## Finding the thickness of a film with (10-10) faces at which GaAs (wurtzite) reaches a target ionisation energy

Goal: find the thickness of a film with (10-10) faces that gives GaAs (wurtzite) an ionisation energy of 4.736 eV, to within 0.010 eV. Method: revPBE+D3(BJ) in Quantum ESPRESSO. These calculations start from structures relaxed with LDA. The setting is limited to a fixed set. It can take 3.4, 6.9, 10.3 and 13.7 Å, and nothing in between.

At 6.9 Å, the first run gives 4.820 eV.

The value is too high. We do not yet know the direction, so we try 10.3 Å. This gives 4.761 eV.

Right direction, too short a step. Next run: 13.7 Å. Result: 4.734 eV.

Close enough. The search stops after three runs.

The table lists all runs described above, in the order they were made.

| thickness (Å) | ionisation energy (eV) |
|---|---|
| 6.9 | 4.820 |
| 10.3 | 4.761 |
| 13.7 | 4.734 |